At which strain along [0001] under uniaxial stress does GaIn5P6 (P3m1) attain a uniaxial stress of 0.61 GPa, to within 0.10 GPa? This was determined from GFN1-xTB calculations performed with tblite. Calculations are available only at the following settings: -1.5, -0.75, +0.75 and +1.5 %.

The first run, at -1.5 %, gives -1.42 GPa. Because more stretching needs more tensile stress, a value that is too low indicates on which side the target lies. The next run was therefore made at +0.75 % and yielded 0.68 GPa. This agrees with the target of 0.61 GPa within the tolerance, and the search ends after two runs. By interpolation, the setting that would give exactly 0.61 GPa is estimated at about +0.675 %.